Adjusting biaxial strain in the (001) plane to reach a chosen mean nearest-neighbour distance in GaB4P5 (Cm)

This search looks for the biaxial strain in the (001) plane at which GaB4P5 (Cm) reaches a mean nearest-neighbour distance of 1.9991 Å, within 0.0010 Å. I ran the calculations with PET-OMat-S in UPET 0.3.1. In this setup, runs are possible only at -1.2, 0, +1.2 and +2.4 %.

I started at 0 % and obtained 2.0099 Å.

The value so far is too high. Since stretching a crystal usually moves its atoms apart, I moved to -1.2 %, which gave 1.9992 Å. The result lies within the tolerance of the target, so no further runs are needed.